# Search over biaxial strain in the (0001) plane for a target density of BN (P-6m2)

For BN (P-6m2), the biaxial strain in the (0001) plane is varied until the density comes to 2.40 g/cm³ within 0.01 g/cm³. Method: rev-vdW-DF2, program: VASP. Runs are possible only at the following settings: -3, -1.5, 0, +1.5 and +3 %.

The first run is made at 0 %. Result: 2.33 g/cm³. Result so far: too low. It is known that stretching a crystal usually lowers its density. Accordingly, -3 % was run next and gave 2.48 g/cm³. By a straight line through the two latest results, the target lies at about -1.4 %. The run at -1.5 %, nearest to it, gives 2.40 g/cm³. This falls within the tolerance, so no further settings were tried.